Out of 8 silicon-doped crystals that contain nitrogen, we want the one with a maximum gap near the Fermi level of 3.6 eV, give or take 0.1 eV. Each candidate gets its own r2SCAN run in VASP.

Each candidate has a known distance to the site's neighbours from earlier calculations. They are listed below.

| candidate | crystal structure | defect | mean distance to neighbours (Å) |
|---|---|---|---|
| Al5InN6 | P3m1 | Si-doped, cell of 48 atoms | 2.2410 |
| AlBN2 | P-4m2 | Si-doped, cell of 32 atoms | 1.7424 |
| ScAlN2 | R-3m | Si-doped, cell of 32 atoms | 2.0025 |
| ScGaN2 | P3m1 | Si-doped, cell of 36 atoms | 1.7995 |
| Al2InN3 | P3m1 | Si-doped, cell of 36 atoms | 1.8055 |
| Y2CN2O2 | P6_3/mmc | Si-doped, cell of 42 atoms | 1.5721 |
| Sc3AlN4 | R-3m | Si-doped, cell of 32 atoms | 2.0370 |
| Y2Sc3N5 | Immm | Si-doped, cell of 30 atoms | 2.5511 |

Earlier results for silicon-doped crystals that contain nitrogen show a pattern. Those with a larger distance to the site's neighbours mostly have a smaller maximum gap near the Fermi level. We use that to pick the next candidate. For Si-doped Y2Sc3N5, the maximum gap near the Fermi level is 0.2 eV. That's our starting point. That's below the target. We go for a smaller distance to the site's neighbours: Si-doped AlBN2, with 1.7424 Å. Result: 3.6 eV. That matches 3.6 eV. This is the one. It took two runs.